We now use the unnamed code and r2SCAN+D3(BJ) to find out at what strain along [1-100] under uniaxial stress the maximum zone-centre phonon frequency without LO shift of As (R-3m) comes to 263.82 cm⁻¹, allowing a tolerance of 0.40 cm⁻¹. Runs are possible at -2, -1, 0, +1 and +2 %, and at no other settings in between or beyond these.

Starting at 0 %, we obtain 261.77 cm⁻¹.

That is too low, and a single run cannot tell us which way to go, so we make a second run at +2 %. It gives 257.75 cm⁻¹.

Using a linear estimate based on the last two runs, the target should lie at about -1.0 %. We try -1 %, the nearest available setting, which gives 264.07 cm⁻¹.

That is close enough to the target of 263.82 cm⁻¹, and we can stop.